Here is the question. At which pressure does the lattice parameter a of ZnSe (wurtzite) reach 3.90 Å, within 0.01 Å? We answer it with PET-OMAD-S calculations in UPET. Nothing between the listed points is computed. The available settings are 0, 1, 2, 3 and 4 GPa.

The search begins at 0 GPa, which gives 3.98 Å.

Right now we are too high. From physics, pressure usually shortens the lattice parameters. So the next run should use 2 GPa. That run gives 3.94 Å.

The last two runs define a straight line. That line reaches the target around 4.0 GPa. So we go to 4 GPa, which gives 3.90 Å.

That result falls inside the tolerance. The search ends here, with three runs in total.